# The band gap of crystals of space group Fm-3m: locating a target value

The question to be answered is which of 11 crystals of space group Fm-3m has a band gap of 1.9 eV, within 0.2 eV. The band gap is calculated for one candidate at a time with PBEsol in SIESTA. For each candidate, the formation energy has been calculated previously. These values are collected in the table.

| candidate | formation energy (eV/atom) |
|---|---|
| GeF3 | −2.21 |
| ScPb2BiS6 | −0.40 |
| Rb2AgSbBr6 | −1.28 |
| Cs2PtBr6 | −1.38 |
| Cs2CuAsBr6 | −1.23 |
| Li2SnCl6 | −1.24 |
| Na6CdBr8 | −1.63 |
| SiF3 | −2.56 |
| Na3ScF6 | −3.30 |
| YNbPb2O6 | −2.40 |
| Cs2GeF6 | −2.90 |

For crystals of space group Fm-3m, earlier results indicate that the band gap is mostly smaller where the formation energy is higher. This trend is used in choosing the next candidate.

The first candidate is Cs2CuAsBr6, and its band gap is found to be 0.2 eV. As the result is too low, GeF3 is taken next, its formation energy of −2.21 eV/atom being lower. The calculation gives 3.3 eV. The linear estimate from the last two results is a formation energy of about −1.77 eV/atom. Since Na6CdBr8, at −1.63 eV/atom, is the closest candidate remaining, it is calculated next, giving 3.5 eV. The result for Na6CdBr8 has moved away from the target, contrary to the rule of thumb, so the formation energy is evidently not all that matters. The search is nevertheless continued. A value above the target calls for a crystal with a higher formation energy. The choice falls on Li2SnCl6 (−1.24 eV/atom), which yields 2.0 eV. This result is within the tolerance of the target, so the search among the crystals is complete.